We search 9 crystals that contain niobium for a minimum direct gap of 1.18 eV, within 0.07 eV, calculating one candidate at a time with MS2 in GPAW. Each crystal structure had been relaxed with r2SCAN beforehand. Each candidate's mean atomic mass is already available, as listed here.

```
candidate              mean atomic mass (u)
NbRhPb (half-Heusler)                134.34
Nb2O5 (C2/m)                          37.97
TaNb2VO10 (Pm)                        41.26
RbNbN2 (R-3m)                         51.60
NaSrHfNbO6 (F-43m)                    47.80
NaNbN2 (R-3m)                         35.98
TaNbO5 (P2/m)                         50.55
NbRhGe (half-Heusler)                 89.48
NaHfNbPbO6 (F-43m)                    59.76
```

Among crystals that contain niobium, a higher mean atomic mass has mostly gone with a smaller minimum direct gap in earlier results, and the search uses this.

The first candidate is NaNbN2, with a minimum direct gap of 1.56 eV. This is too high, so a crystal with a higher mean atomic mass is next: RbNbN2, with 51.60 u. It gives 1.51 eV. To lower the result, we choose NaHfNbPbO6, whose mean atomic mass of 59.76 u is higher. The calculation gives 2.90 eV. Against the rule of thumb, NaHfNbPbO6 lies further from the target. Other factors than the mean atomic mass play a part, and we go on. To lower the result, we choose NbRhPb, whose mean atomic mass of 134.34 u is higher. The calculation gives 1.22 eV. The result for NbRhPb, 1.22 eV, meets the target of 1.18 eV after four runs.